Among 12 crystals that contain titanium, we look for one whose minimum direct gap equals 1.87 eV to within 0.05 eV. The minimum direct gap is calculated with PBEsol in the unnamed code, one candidate after another.

Each candidate's shortest interatomic distance is already available from earlier calculations, and the table below sets these values out.

```
candidate         structure  shortest distance (Å)
PbTiO3     cubic perovskite                   1.96
SrTiO3               I4/mcm                   1.95
BaTiO3                 P4mm                   1.84
TiO2                anatase                   1.93
CaTiO3     cubic perovskite                   1.92
TiO2                   C2/m                   1.76
TiAl2O5                Cmcm                   1.83
TiZnO3                  R-3                   1.87
SrTiO3     cubic perovskite                   1.95
TiO2                 rutile                   1.94
BaTiO3     cubic perovskite                   1.99
BaTiO3                  R3m                   1.88
```

Since earlier results for crystals that contain titanium mostly pair a larger shortest interatomic distance with a smaller minimum direct gap, we can use the shortest interatomic distance to steer the search among these candidates.

The first candidate is TiAl2O5, and the calculation gives a minimum direct gap of 3.30 eV. As the last result is too high, we pick BaTiO3 (cubic perovskite), whose shortest interatomic distance of 1.99 Å is larger, and find 1.89 eV. This crystal thus meets the target of 1.87 eV within the tolerance, and the search is complete after two runs.